Here we search for the share of Sn replaced by Pb that gives FeSn2 (I4/mcm) a shear modulus of 17.85 GPa, to within 0.30 GPa. The calculations are done with SevenNet-l3i5, using SevenNet 0.13.0. It helps to know from the start that runs are possible only at 25, 50, 75 and 100 % and at no setting in between.

The first run, at 75 %, gives 15.67 GPa.

We are too low so far. A single run does not show which way to go, so a second run at 100 % is needed. It gives 10.36 GPa.

The result moved away from the target, so we reverse the direction and run at 50 %. It gives 17.82 GPa.

This is within the tolerance, so we stop. In total the search needed three runs.